### Adjusting pressure to reach a chosen minimum direct gap for H4C8N (P-1)

We want the pressure that brings the minimum direct gap of H4C8N (P-1) to 2.01 eV, give or take 0.01 eV. Calculations with r2SCANh, run in VASP, are used to find it. The crystal structures had been relaxed beforehand with HSE06+D3. Only 0, 0.5, 1, 1.5 and 2 GPa are on offer as run settings.

The first run, at 0 GPa, gives 2.24 eV. As the opening run used the end-most setting and the result was too high, the search can only go one way from here. 1 GPa gave 2.11 eV. A straight line through the last two runs reaches the target at about 1.77 GPa. The nearest setting available is 2 GPa, which gives 2.02 eV. 2 GPa gives 2.02 eV, close enough to 2.01 eV. Search closed after three runs.